Among 13 crystals that contain potassium, which one reaches a formation energy of −2.52 eV/atom, within 0.10 eV/atom? Calculations with PBE in ABINIT 10.8.3 go through them one at a time.

The table below gives the known mean atomic mass of each candidate.

| candidate | structure | mean atomic mass (u) |
|---|---|---|
| Rb3K3Au2O2 | P-4m2 | 80 |
| K4LiAlF8 | C2/m | 24 |
| K3P | P6_3/mmc | 37 |
| K3BrCl2 | P-6m2 | 45 |
| K3NaCr2O8 | P-3m1 | 27 |
| KCl | rock salt | 37 |
| RbKSeBr6 | P4/nmm | 76 |
| KAgPdBr4 | Pmmm | 82 |
| Rb3K3Ag2O2 | P-4m2 | 62 |
| K2WBr5Cl | I4mm | 77 |
| KOs2S6 | Fd-3m | 68 |
| KYO2 | R-3m | 40 |
| K2SeBr6 | Fm-3m | 71 |

In earlier results for crystals that contain potassium, a higher formation energy mostly came with a higher mean atomic mass, so the mean atomic mass serves as a guide.

First up is K3BrCl2, which gives −1.91 eV/atom. Too high, so the next pick has a lower mean atomic mass. That is K3NaCr2O8, at 27 u, and it comes out at −2.02 eV/atom. That is too high, so a crystal with a lower mean atomic mass is next: K4LiAlF8, whose mean atomic mass is 24 u. It gives −3.03 eV/atom. Result: no crystal found. The expected mean atomic mass is somewhere between 24 u and 27 u, going by the data so far and the rule used to pick candidates. No untried candidate lies in that interval. For reference, the closest value came from K3NaCr2O8: −2.02 eV/atom.